Runs with LDA in CP2K are used to find the pressure at which GaN (wurtzite) reaches a band gap of 2.33 eV. A deviation of up to 0.02 eV is accepted. Runs are possible only at 0, 4, 8 and 12 GPa.

The search begins with a run at 8 GPa, which gives 2.23 eV.

This is too low. One run does not show which way to go. A second run at 4 GPa gives 2.10 eV.

By a linear estimate, the target lies at about 11.1 GPa. The next run is at 12 GPa, the nearest available setting. It yields 2.34 eV.

This falls within the tolerance of the target value, 2.33 eV. The search ends after three runs.

The following table collects every run, in order of execution.

| pressure (GPa) | band gap (eV) |
|---|---|
| 8 | 2.23 |
| 4 | 2.10 |
| 12 | 2.34 |